## Screening crystals of space group P3 by formation energy

The search is for a crystal among 17 crystals of space group P3 whose formation energy is -0.5129 eV/atom, within 0.0900 eV/atom. Candidates are calculated one at a time with LDA in VASP. From earlier calculations, the mean nearest-neighbour distances of the candidates are as follows.

| candidate | mean nearest-neighbour distance (Å) |
|---|---|
| Si3SnO8 | 1.63 |
| Cs3RbWSeO6 | 2.15 |
| Zn6Te4SeS | 2.44 |
| TiSi3O8 | 1.63 |
| Sc3Al3Ga2In3BN12 | 1.89 |
| Li2SnBiAsS6 | 2.51 |
| Ta3VCr2C6 | 1.99 |
| Cs2Rb2WSeO6 | 2.13 |
| Cs4WTeO6 | 2.21 |
| Ta2Nb3VN6 | 2.05 |
| CsRb3WSeO6 | 2.11 |
| Tl2SnBiAsS6 | 2.56 |
| K2SnBiAsS6 | 2.57 |
| Hf3Ru3BiAs2 | 2.59 |
| Mg6Te4SeS | 2.59 |
| Na2SnBiAsS6 | 2.55 |
| Rb4WSeO6 | 2.10 |

Previous results for crystals of space group P3 show mean nearest-neighbour distance and formation energy rising mostly together, those with a larger mean nearest-neighbour distance having a higher formation energy. This guides the selection.

1. For Cs2Rb2WSeO6, the first candidate, the calculated formation energy is -1.8610 eV/atom.
2. Too low a result calls for a larger mean nearest-neighbour distance. The choice falls on Hf3Ru3BiAs2, whose mean nearest-neighbour distance is 2.59 Å, and it gives -0.5600 eV/atom.

It is thus the crystal that was looked for.